A target Debye temperature among crystals that contain niobium

We want a crystal among 9 crystals that contain niobium whose Debye temperature is 573.89 K to within 10.00 K. Each candidate is calculated separately with PET-OMAD-S in UPET 0.3.1.

The mean atomic mass of each candidate is already known:

<table>
<tr><th>candidate</th><th>structure</th><th>mean atomic mass (u)</th></tr>
<tr><td>NbCoSb</td><td>half-Heusler</td><td>91.20</td></tr>
<tr><td>Nb2Ag</td><td>Fmmm</td><td>97.89</td></tr>
<tr><td>ZrTaNbSi6</td><td>P2</td><td>59.29</td></tr>
<tr><td>NbMoSi4</td><td>C2/m</td><td>50.20</td></tr>
<tr><td>Nb3Os</td><td>Pm-3n</td><td>117.24</td></tr>
<tr><td>NbP</td><td>rock salt</td><td>61.94</td></tr>
<tr><td>TaNb2WC2</td><td>P3m1</td><td>95.77</td></tr>
<tr><td>NbVN2</td><td>P-6m2</td><td>42.97</td></tr>
<tr><td>TaNbSi2</td><td>R-3m</td><td>82.51</td></tr>
</table>

Among crystals that contain niobium, a higher mean atomic mass has mostly gone with a lower Debye temperature in earlier results, and the search uses this.

The search starts with NbCoSb, which yields 300.22 K.

The value is too low. Moving to a lower mean atomic mass, we take NbMoSi4, whose mean atomic mass is 50.20 u, and obtain 640.42 K.

The last two results, joined by a straight line, point to a mean atomic mass of roughly 58.22 u. Among those left, ZrTaNbSi6 is closest at 59.29 u, and its result is 541.63 K.

The search ends without a match. Based on the results so far and the rule guiding the search, the wanted crystal should have a mean atomic mass between 50.20 u and 59.29 u, but none of the untried candidates falls in that range. The closest result was that of ZrTaNbSi6, at 541.63 K.